Screening films that contain oxygen for a target electron affinity

Which of 9 films that contain oxygen has an electron affinity of 0.79 eV, to within 0.10 eV? To answer this, candidates are calculated one after another with rSCAN in VASP. Prior to these calculations, all structures were relaxed with PBE.

Values of the band gap from earlier calculations are listed below for all candidates.

| candidate | crystal structure | film | band gap (eV) |
|---|---|---|---|
| ZnBeO2(11-20) | P3m1 | 5.9 Å | 3.02 |
| ZrO2(100) | I4_1/amd | 10.1 Å | 4.17 |
| MgZnO2(11-20) | R-3m | 9.1 Å | 1.54 |
| PrClO(100) | P4/nmm | 4.0 Å | 1.07 |
| SnSiO4(100) | P2_1 | 9.3 Å | 2.98 |
| LiBO2(110) | I-42d | 4.5 Å | 5.80 |
| In2Si2O7(110) | C2/m | 15.7 Å | 2.74 |
| BaWO4(001) | I4_1/a | 12.9 Å | 4.81 |
| TiSiO4(010) | Cmmm | 12.7 Å | 1.42 |

For films that contain oxygen, earlier results indicate that the electron affinity is mostly smaller where the band gap is larger. This trend is used to choose the next candidate.

The first candidate is BaWO4(001), with a calculated electron affinity of 2.50 eV. The value is above the target. A larger band gap is therefore sought, and LiBO2(110) (5.80 eV) is calculated next, giving 0.76 eV. Accordingly, this is the crystal sought, and the search is concluded.